The density of Sr2ZrTiO6 (Fm-3m) is to be brought to 5.32 g/cm³, within 0.01 g/cm³, by choice of the biaxial strain in the (111) plane. Runs at several settings are calculated with rigid-ion Morse in LAMMPS 22 Jul 2025. No settings other than -2, -1, 0, +1 and +2 % are accessible for the runs.

The search is started at +2 %, where 5.05 g/cm³ results. It is known that stretching a crystal usually lowers its density. With the current value too low, the search was therefore moved to 0 %, which gave 5.18 g/cm³. The last two runs are joined by a straight line, which meets the target at about -2.2 %. The nearest setting, -2 %, gives 5.31 g/cm³. This result is accepted, as it falls within the tolerance of the target. The search required three runs.